A search for a given formation energy among crystals of four elements

Which of 10 crystals of four elements has a formation energy of −0.533 eV/atom, within 0.100 eV/atom? The formation energy is calculated with PBE in VASP 6.6.1, one candidate at a time. The mean atomic mass of each candidate is already known and is listed below:

| candidate | structure | mean atomic mass (u) |
|---|---|---|
| Hf2Ti2VSi3 | Pm | 73.5 |
| CaSc2TiO6 | R3 | 27.4 |
| NbVAg2O6 | R3 | 45.6 |
| GdNiRuSi2 | I-4m2 | 74.6 |
| SmMnS2Br | Pnma | 69.9 |
| Zr4Mo2NO | P-3m1 | 73.4 |
| BaSrZr2O6 | Pmm2 | 50.3 |
| NbCrW3N5 | P3m1 | 76.6 |
| V2Ga2FeNi3 | Pn-3m | 59.2 |
| Zn4CdTe4S | Imm2 | 91.6 |

In earlier results for crystals of four elements, crystals with a higher mean atomic mass mostly show a higher formation energy. That is the rule used here to select candidates.

1. As a first candidate, SmMnS2Br gives −1.673 eV/atom.
2. The result is too low, so the search moves to a higher mean atomic mass. For Zn4CdTe4S, with 91.6 u, the value is −0.504 eV/atom.

That is within the tolerance, so this crystal is the answer, found after two runs.